Calculations with PBE in GPAW are used to find the biaxial strain in the (0001) plane that brings the density of Al2Cu (CdI2 type) to 4.38 g/cm³, within 0.01 g/cm³. Calculations can be done at -1.2, 0, +1.2 and +2.4 % and at no other setting.

Starting at +1.2 %, the result is 4.31 g/cm³. It is known that stretching a crystal usually lowers its density. With the current value too low, the search continues at -1.2 %, which yields 4.47 g/cm³. By a linear estimate from the last two runs, the target lies at about +0.1 %. The next run is at 0 %, the nearest available setting, and gives 4.39 g/cm³. The result lies close enough to 4.38 g/cm³, so the search stops after three runs.